Among 13 crystals that contain carbon, we look for a band gap of 1.984 eV, give or take 0.200 eV. The candidates are calculated one after another using SCAN in GPAW. The geometries used here come from an earlier relaxation with PBEsol. Here are the candidates together with their known mean atomic mass.

| candidate | structure | mean atomic mass (u) |
|---|---|---|
| LiCNO | R3m | 12 |
| Lu3PbC | Pm-3m | 149 |
| AgCNO | R3m | 37 |
| Si5GeSnC5 | Cm | 33 |
| TiSiC2 | P-4m2 | 25 |
| PbC | R-3m | 110 |
| NbInC2 | P6_3mc | 58 |
| TaNbC2 | R-3m | 74 |
| Zr3C2 | P6_3/mmc | 60 |
| NaCNO | R3m | 16 |
| KCNO | R3m | 20 |
| Si3Ge5Pb3C | P3m1 | 90 |
| SiC | zinc blende | 20 |

Earlier results for crystals that contain carbon show that those with a higher mean atomic mass mostly have a smaller band gap. We use this to guide the choice.

First up is Lu3PbC. Its band gap is 0.000 eV. With the result below the target, the next choice is PbC, which has a lower mean atomic mass of 110 u. Its result is 0.000 eV. That is too low, so the next candidate should have a lower mean atomic mass: Zr3C2, with 60 u. It gives 0.000 eV. We need to go up, so we try a lower mean atomic mass: KCNO at 20 u, which gives 4.802 eV. Drawing a straight line through the two latest results suggests a mean atomic mass of about 43 u. The closest remaining candidate is AgCNO (37 u), which gives 1.961 eV. With this result within the tolerance, we have found our crystal after five runs in total.